Task: among 10 point defects in crystals that contain titanium, find one with a defect formation energy of 3.5 eV, within 0.1 eV. Each candidate is calculated in turn with MACE-MPA-0 in MACE. The table below gives the outward shift of the neighbours for each candidate. The values come from earlier calculations.

| candidate | crystal structure | defect | mean outward shift of neighbours (Å) |
|---|---|---|---|
| Ti4ZnSiC2 | P-6m2 | Ti vacancy (site 1 of 2), cell of 31 atoms | 0.06 |
| HfTi3CN3 | P4/mmm | Ti-on-Hf antisite, cell of 32 atoms | -0.04 |
| Ti3V2Si3 | P6_3/mcm | V vacancy, cell of 31 atoms | -0.03 |
| Ti4AlGeC2 | P-6m2 | Al-on-Ti antisite (site 1 of 2), cell of 32 atoms | 0.00 |
| Zr2HfTiN4 | Pmm2 | N vacancy (site 2 of 4), cell of 31 atoms | 0.05 |
| Ti2ZnCdO6 | R3 | Zn vacancy, cell of 39 atoms | 0.15 |
| TiAlWC | R3m | Ti vacancy, cell of 27 atoms | 0.02 |
| ZrHf2TiO8 | Pmm2 | Hf vacancy (site 1 of 2), cell of 23 atoms | 0.10 |
| Ti3NbN4 | P4/mmm | N vacancy (next to 1 Nb and 5 Ti), cell of 31 atoms | 0.05 |
| Ti3Co20B6 | Fm-3m | B-on-Co antisite (14-fold site), cell of 29 atoms | -0.05 |

Among point defects in crystals that contain titanium, earlier results link outward shift of the neighbours and defect formation energy. A larger outward shift of the neighbours mostly means a higher defect formation energy. We pick candidates on that basis.

First candidate: the Ti-on-Hf antisite in HfTi3CN3. Result: 0.0 eV. Below the target. The next candidate, the Ti vacancy in TiAlWC, has a larger outward shift of the neighbours of 0.02 Å. It gives 3.7 eV. The last two results give a straight line. The target lies at an outward shift of the neighbours of about 0.02 Å. Of the candidates left, the Al-on-Ti antisite in Ti4AlGeC2 is closest (0.00 Å). It gives 1.7 eV. Answer: none. After three runs, the wanted outward shift of the neighbours should fall between 0.00 Å and 0.02 Å. None of the remaining candidates has an outward shift of the neighbours in that interval. The nearest result was the Ti vacancy in TiAlWC's, at 3.7 eV.